## Locating the share of Sc replaced by Al at which ScN (rock salt) reaches a target volume per atom

Search over share of Sc replaced by Al for ScN (rock salt). Goal: volume per atom 11.574 Å³ ± 0.200 Å³. Each run uses MACE-MPA-0 in MACE. Runs are available only at 0, 25, 50, 75 and 100 %.

Starting at 100 %, the calculation gives 8.281 Å³.

The first run used the setting at one end of the range, and its value came out too low. That leaves only the settings on one side, so 50 % is tried next. It gives 10.238 Å³.

The last two runs, joined by a straight line, put the target near 16 %. The run at 25 %, the closest setting available, gives 10.879 Å³.

The step was in the right direction but too small. At 0 %, further along, the result is 11.514 Å³.

The target is 11.574 Å³, and this result is within tolerance. The search ends after four runs.